This entry seeks, among 13 crystals that contain zirconium, one with a formation energy of -1.43 eV/atom, within 0.10 eV/atom. The formation energy is calculated for one candidate at a time with PBEsol in VASP.

Known values of the mean nearest-neighbour distance from earlier calculations are collected for all candidates here.

| candidate | structure | mean nearest-neighbour distance (Å) |
|---|---|---|
| ZrTa2C3 | Cmcm | 2.225 |
| ZrRh | CsCl type | 2.818 |
| KYZr2O6 | P4/mmm | 2.196 |
| Zr2InCoNi | Cmmm | 2.626 |
| ZrVSe4 | P4/mmm | 2.714 |
| ZrIn3N4 | Pm-3m | 2.335 |
| BaSrZr2O6 | Amm2 | 2.212 |
| Zr4Hf2CO5 | P3m1 | 2.246 |
| ZrHfTa2Si2 | Fmm2 | 2.651 |
| ZrTiC2 | P6_3mc | 2.055 |
| ZrHfTi2O8 | C2/m | 1.984 |
| Zr3O | R-3c | 2.249 |
| ZrSi2SnO8 | I-4m2 | 1.716 |

The choice is guided by earlier results for crystals that contain zirconium: those with a larger mean nearest-neighbour distance mostly have a higher formation energy. Zr4Hf2CO5 comes first. Its formation energy is -2.25 eV/atom. With the result too low, ZrIn3N4 is chosen for its larger mean nearest-neighbour distance of 2.335 Å. It returns -0.24 eV/atom. A straight line through the last two results puts the target at a mean nearest-neighbour distance of about 2.282 Å. Of the remaining candidates, Zr3O comes nearest (2.249 Å) and gives -1.50 eV/atom. That value meets the target of -1.43 eV/atom, so this crystal is the one looked for.